### Searching crystals that contain indium for a given band gap

The task is to find, among 11 crystals that contain indium, a crystal whose band gap is 2.041 eV within 0.100 eV. I run PBE0 in VASP 6.6.1 for one candidate after another. All calculations start from structures relaxed with another method, PBEsol. I list the known mean atomic mass for each candidate here.

```
candidate   structure  mean atomic mass (u)
ScAl4InN6          Cm                  29.3
AlIn3N4          C2/m                  53.4
In3SbAs2         P3m1                 102.7
YSc2InN4           P1                  43.7
AlGa2InO6          R3                  37.7
InCuO2           R-3m                  52.6
ScAl2InO6       P-3m1                  31.0
Cs2GaInSe4      I-42m                  95.8
Sc2AlInN4       I-4m2                  36.0
In2Te5           I4/m                 123.9
Al3InN4          P3m1                  31.5
```

To pick candidates, I rely on what earlier results show for crystals that contain indium: those with a higher mean atomic mass mostly have a smaller band gap.

Starting with Cs2GaInSe4, I find 3.577 eV.

Since the value is too high, I move to In2Te5, whose mean atomic mass is higher at 123.9 u. The result is 2.079 eV.

The result for In2Te5 is 2.079 eV, which meets the target. I stop here after two runs.